A crystal with a chosen longitudinal speed of sound among crystals of space group Pmm2

Target: a longitudinal speed of sound of 2.57 km/s, within 0.10 km/s. The candidates are 11 crystals of space group Pmm2. Their longitudinal speed of sound is calculated one by one with PBE in the unnamed plane-wave code.

Earlier calculations supply the mean nearest-neighbour distance. The table gives it for every candidate.

| candidate | mean nearest-neighbour distance (Å) |
|---|---|
| In2CuAg4Pd | 2.8440 |
| AlGaAsN | 2.1149 |
| SrCaTi2O6 | 2.0125 |
| LiInTeO | 2.3185 |
| SrHf2SnO6 | 2.1451 |
| SrCaZr2O6 | 2.1355 |
| Hf3TiS8 | 2.4326 |
| Hf3TiSe8 | 2.5670 |
| BaSrHfTiO6 | 2.1230 |
| Ca2TiSnO6 | 2.0208 |
| SrCaHf2O6 | 2.1427 |

Earlier results for crystals of space group Pmm2 show a trend. Those with a larger mean nearest-neighbour distance mostly have a lower longitudinal speed of sound. This guides the choice. The rule applies only to crystals of space group Pmm2.

AlGaAsN is calculated first. Its longitudinal speed of sound is 5.96 km/s.

Too high. The next pick is Hf3TiSe8, whose mean nearest-neighbour distance is larger, at 2.5670 Å. The result is 2.08 km/s.

A straight line through the last two results puts the target at a mean nearest-neighbour distance of about 2.5099 Å. Of the remaining candidates, Hf3TiS8 comes nearest, at 2.4326 Å. It gives 2.56 km/s.

It matches the target of 2.57 km/s. The search stops after three runs.